# Selection from films with (100) faces that contain silicon by work function

Calculations with PBE in VASP 6.6.1 were performed for one candidate at a time, to identify which of 13 films with (100) faces that contain silicon has a work function of 4.57 eV within 0.04 eV.

The mean nearest-neighbour distance of each candidate, taken from earlier calculations, is listed below.

| candidate | crystal structure | film | mean nearest-neighbour distance (Å) |
|---|---|---|---|
| Ni2SiGe(100) | P2_1 | 9.3 Å | 2.3530 |
| NiPdSi2(100) | Pmn2_1 | 3.4 Å | 2.2403 |
| Ni2RuSi6(100) | I4/mmm | 5.8 Å | 2.3281 |
| CoAuSi2(100) | Pmn2_1 | 3.5 Å | 2.2381 |
| TiPtSi2(100) | Pmn2_1 | 4.0 Å | 2.4632 |
| CoNi4Si10(100) | C2/m | 11.0 Å | 2.3087 |
| NiPtSi2(100) | Pmn2_1 | 8.8 Å | 2.3265 |
| CaZn2Si2(100) | Imm2 | 4.1 Å | 2.6517 |
| Pd2SiGe(100) | Pmn2_1 | 6.9 Å | 2.4319 |
| CeNi2SiGe(100) | I4mm | 4.1 Å | 2.3708 |
| NbSiAs(100) | P4/nmm | 8.8 Å | 2.5847 |
| Mn2SiGe(100) | P2_1 | 13.9 Å | 2.3584 |
| ZrTiSi2(100) | Pmn2_1 | 3.7 Å | 2.5229 |

For films with (100) faces that contain silicon, earlier results indicate that the work function tends to be smaller when the mean nearest-neighbour distance is larger. This was used to select the next candidate.

1. Starting with NiPdSi2(100), the work function comes out as 4.67 eV.
2. The result is too high. The next candidate, NiPtSi2(100), has a larger mean nearest-neighbour distance (2.3265 Å) and gives 4.88 eV.
3. The result for NiPtSi2(100) moved away from the target, contrary to the rule of thumb, so the mean nearest-neighbour distance alone does not determine the outcome. The search was continued. To lower the result, a candidate with a larger mean nearest-neighbour distance was selected: Pd2SiGe(100), with 2.4319 Å. It gives 4.46 eV.
4. Connecting the last two results by a straight line gives a mean nearest-neighbour distance of about 2.4043 Å for the target. The next candidate, CeNi2SiGe(100) (2.3708 Å), gives 3.88 eV.
5. Contrary to the expected trend, the result for CeNi2SiGe(100) is further from the target. The mean nearest-neighbour distance is therefore not all that counts. Further candidates were calculated. Since the value falls short of the target, Ni2RuSi6(100) was taken next because of its smaller mean nearest-neighbour distance of 2.3281 Å. The result is 4.89 eV.
6. Linear estimate: a mean nearest-neighbour distance of about 2.3416 Å. Nearest remaining candidate: Ni2SiGe(100), with 2.3530 Å. Result: 4.57 eV.

With this result within the tolerance, the search is complete. It required six runs.